**Finding the pressure that gives RuMoN (I-4m2) a target density**

For RuMoN (I-4m2), the pressure is varied until the density reaches 10.145 g/cm³ within 0.020 g/cm³. Each run is a PET-OMat-S calculation in UPET. No values are stored for settings other than 0, 4, 8 and 12 GPa.

Starting at 12 GPa gives a value of 10.299 g/cm³. The value so far is too high. Since pressure raises the density, the next run uses 4 GPa, which gives 10.004 g/cm³.

By a linear estimate from the last two runs, the target lies at about 7.8 GPa. Running at 8 GPa, the nearest available setting, gives 10.154 g/cm³. Since this lies within the tolerance of the target, no further runs are needed.